Search among crystals of the CsCl type for a wanted maximum atomic spin moment

Calculations with HSE06 in the unnamed plane-wave code were run one candidate at a time to find which of 10 crystals of the CsCl type had a maximum atomic spin moment of 2.122 μB, within 0.060 μB.

The table below gives the density of states near the Fermi level for each candidate, taken from calculations made earlier.

\begin{tabular}{lr}
\hline
candidate & DOS within 0.2 eV of the Fermi level (states/eV per atom) \\
\hline
VCo & 0.23 \\
VRh & 0.53 \\
CoNi & 0.64 \\
CoW & 0.44 \\
MnCo & 0.82 \\
FeCo & 0.14 \\
CoSi & 0.10 \\
VPt & 0.77 \\
ZrCo & 0.35 \\
CoMo & 0.56 \\
\hline
\end{tabular}

We used a trend seen in earlier results for crystals of the CsCl type: a higher density of states near the Fermi level mostly went with a larger maximum atomic spin moment.

We started with MnCo, which gave 4.018 μB.

The result was above the target, and we moved to a lower density of states near the Fermi level with VCo (0.23 states/eV per atom), which gave 1.853 μB.

A linear estimate from the last two results placed the target near a density of states near the Fermi level of 0.30 states/eV per atom. The closest remaining candidate was ZrCo (0.35 states/eV per atom), which gave 1.768 μB.

Against expectation from the rule of thumb, the value for ZrCo moved away from the target, so other factors besides density of states near the Fermi level played a part. The search was continued. Since the value was too low, the next candidate had a higher density of states near the Fermi level. This was VRh, with a density of states near the Fermi level of 0.53 states/eV per atom, and it gave 1.809 μB.

That was too low, so a crystal with a higher density of states near the Fermi level came next: CoNi, whose density of states near the Fermi level was 0.64 states/eV per atom. It gave 2.163 μB.

This was the crystal we had been looking for, and the search ended there.